### Search over strain along [110] under uniaxial stress for a specified volume per atom of AlGa4Co5 (P4/mmm)

The aim is to find the strain along [110] under uniaxial stress that brings the volume per atom of AlGa4Co5 (P4/mmm) to 11.348 Å³, within a tolerance of 0.008 Å³. The calculations are carried out with HSE06 in the unnamed code. The accessible settings are limited to -1.5, -0.75, 0, +0.75 and +1.5 %, and the answer is therefore confined to these values.

The series began at +0.75 %, with a result of 11.407 Å³. Since the value so far is too high and stretching a crystal usually gives it more volume, the search continued with 0 %. This run gave 11.366 Å³.

Since the last step did not go far enough, −1.5 % was tried next. The result was 11.289 Å³. Since the results at −1.5 % and 0 % bracket the target, −0.75 % was chosen next. The result was 11.326 Å³. The target of 11.348 Å³ is bracketed by the results for −0.75 % and 0 %, which are neighbours among the available settings. Both miss the tolerance, so no setting is accepted. The result for 0 % is the closest, at 11.366 Å³. By linear interpolation the target would be reached at about −0.34 %.